We want to find the biaxial strain in the (10-10) plane at which the density of BN (wurtzite) reaches 3.53 g/cm³, within 0.01 g/cm³. To answer this, we run calculations with PET-OMat-S in UPET. The calculations are possible at -3.6, -2.4, -1.2 and 0 % and at no other setting.

The search starts at -2.4 %, where the result is 3.61 g/cm³.

The current value is too high, and stretching a crystal usually lowers its density. The next setting is therefore -1.2 %. It returns 3.53 g/cm³.

This lies within the tolerance of the target, so the search ends after two runs.